At what share of W replaced by Mo does the Young's modulus of WO3 (P6/mmm) come to 260.3 GPa (within 0.7 GPa)? To find out, we ran PET-MAD-S 1.6 calculations in UPET. Only a fixed set of settings is available for runs, namely 0, 33.3, 66.7 and 100 %.

At 0 %, the first calculation gives 275.4 GPa. With the first run at one end of the range and its value too high, the remaining choices all lie on one side. Running 66.7 % gives 267.4 GPa.

The step helped but did not get us there, so we push on to 100 %, which gives 260.7 GPa. With that, the result is inside the tolerance and no further runs are needed.